The question here is which biaxial strain in the (11-20) plane gives MgHCl (P6_3/mmc) a volume per atom of 19.70 Å³, within 0.02 Å³. It is answered by a series of r2SCAN calculations in VASP. Calculations are available only at the settings 0, +0.75, +1.5 and +2.25 %.

The initial run is made at 0 % and gives 19.57 Å³. The value so far is too low. Since stretching a crystal usually gives it more volume, the next run used +0.75 %, which gave 19.70 Å³. This is close enough to the target of 19.70 Å³, and the search stops.